**Finding the pressure that gives a target lattice parameter c for In2SeS (P-6m2)**

Calculations with PBE+D3(BJ) in VASP were used to find the pressure at which the lattice parameter c of In2SeS (P-6m2) is 15.9543 Å, within 0.0200 Å. There are no runs outside 0, 0.5, 1 and 1.5 GPa, so intermediate settings cannot be checked.

First run, at 0 GPa: 16.3549 Å. The value so far is too high. Since pressure usually shortens the lattice parameters, the next setting to try is 1 GPa, which gives 16.0614 Å. A straight-line estimate through the last two runs gives about 1.36 GPa. Running the nearest setting, 1.5 GPa, yields 15.9516 Å. This meets the target within the tolerance. Total: three runs.